I looked among 14 crystals that contain titanium for a density of 2.24 g/cm³, within 0.20 g/cm³. The density was calculated for one candidate after another, with r2SCAN in VASP.

The mean atomic mass of each candidate is already known and is listed below.

| candidate | structure | mean atomic mass (u) |
|---|---|---|
| ZrHfTi4N6 | C2/m | 45.4 |
| Zr3TiN4 | I4/mmm | 47.2 |
| Sr3Ti2SnO9 | P4/mmm | 41.4 |
| Sr2Ti2As2OF2 | I4/mmm | 52.8 |
| Zr3Ti5Si8 | Pm | 46.1 |
| TiSiSn2O8 | P3m1 | 36.8 |
| TiGe2S2O4 | P1 | 35.7 |
| TiO2 | P3_121 | 26.6 |
| Ba2TiNbO6 | Fm-3m | 51.1 |
| KTiO3 | P4mm | 27.0 |
| HfTiS4 | P-4m2 | 59.1 |
| TiTa2Nb3C6 | Pm | 63.4 |
| BaTiO3 | P3m1 | 46.6 |
| Ti2Nb2CN3 | I4/mmm | 41.9 |

Among crystals that contain titanium, earlier results show that those with a higher mean atomic mass mostly have a higher density. I used this to guide the choice.

I started with Ti2Nb2CN3, which gives 6.74 g/cm³. That is too high, so I turned next to a crystal with a lower mean atomic mass: KTiO3, whose mean atomic mass is 27.0 u. It gives 3.01 g/cm³. Too high, so I looked for a lower mean atomic mass and took TiO2 (26.6 u). The result is 2.23 g/cm³. I therefore take this crystal as the answer to the search, after three runs in total.